Here is our question. Which of 12 films that contain germanium has an electron affinity of 4.02 eV, within 0.03 eV? We calculate the electron affinity for one candidate at a time, using PBEsol in GPAW. We already know the mean nearest-neighbour distance for every candidate from earlier calculations. Here they are.

| candidate | crystal structure | film | mean nearest-neighbour distance (Å) |
|---|---|---|---|
| GeO2(101) | rutile | 7.3 Å | 1.81 |
| Ag2GeS3(010) | Cmc2_1 | 6.9 Å | 2.28 |
| Ge2SnTe2Se(11-20) | P3m1 | 4.2 Å | 2.70 |
| GeSn2C(11-20) | R3m | 3.9 Å | 2.21 |
| Si3Ge4C(010) | Cm | 3.8 Å | 2.10 |
| GeSe(11-20) | R3m | 15.7 Å | 2.59 |
| GeSnSeS(110) | Pmc2_1 | 8.8 Å | 2.49 |
| Ge2TeS(010) | Cm | 11.9 Å | 2.54 |
| MgGeAs2(110) | I-42d | 8.4 Å | 2.45 |
| Ge4TeSeS2(010) | Cm | 5.9 Å | 2.45 |
| Al2Ge2O7(001) | C2/c | 9.1 Å | 1.76 |
| Mg2Ge(111) | – | 11 Å, Mg at the surface | 2.72 |

For films that contain germanium, a larger mean nearest-neighbour distance mostly goes with a smaller electron affinity. Earlier results show this. It helps us pick the next candidate. The first candidate is GeSe(11-20). Its electron affinity comes out as 4.29 eV. The target is lower than this. We move to a crystal with a larger mean nearest-neighbour distance. That is Mg2Ge(111), at 2.72 Å. The result is 2.87 eV. The result is below what we want. We turn to Ge2SnTe2Se(11-20), which has a smaller mean nearest-neighbour distance of 2.70 Å. Its calculation gives 4.01 eV. So this crystal matches the target of 4.02 eV. We can stop the search now.